For ZrRu (CsCl type), the biaxial strain in the (001) plane required to bring the volume per atom to 16.3 Å³, within 0.1 Å³, was established by a series of PBEsol calculations with the unnamed code. No runs are possible at settings other than -2.4, -1.2, 0, +1.2 and +2.4 %.

The first calculation, performed at 0 %, yielded 16.9 Å³.

The value obtained so far was too high. Since stretching a crystal usually gives it more volume, the search moved to −2.4 %, which gave 16.4 Å³. This is within the tolerance, and the search was therefore ended.